Matching a target volume per atom among crystals that contain cobalt

The target was a volume per atom of 11.371 Å³, within 0.300 Å³, among 13 crystals that contain cobalt. Each candidate was calculated separately with PBE in VASP 6.6.1.

The mean atomic mass was already known for every candidate, as listed below.

```
candidate      structure  mean atomic mass (u)
Ti4CoSn2          I4/mcm                 69.69
Fe3CoNi2          P4/mmm                 57.31
Al3Ga3CoNiPt2         Pm                 79.79
Sc2Co21B6          Fm-3m                 48.01
Co2Cu             I4/mcm                 60.47
TiAl2Co2W             Pm                 67.26
CoNiCu2             P3m1                 61.18
Er6InCo2            Immm                137.36
Fe2CoNi2Pt3          R3m                109.16
Hf2Co21B6          Fm-3m                 57.22
HfCoSi4             Amm2                 58.29
ErZn2Co2          P4/nmm                 83.18
La3Co4Pt2Ge6        P4mm                 98.56
```

The choice of candidates followed earlier results for crystals that contain cobalt, in which a higher mean atomic mass mostly came with a larger volume per atom. The first candidate, Al3Ga3CoNiPt2, gave a volume per atom of 15.247 Å³. The result exceeded the target, and Fe3CoNi2, whose mean atomic mass was 57.31 u, was chosen for its lower mean atomic mass. It gave 11.305 Å³. With this result, the crystal that had been sought was found after two runs.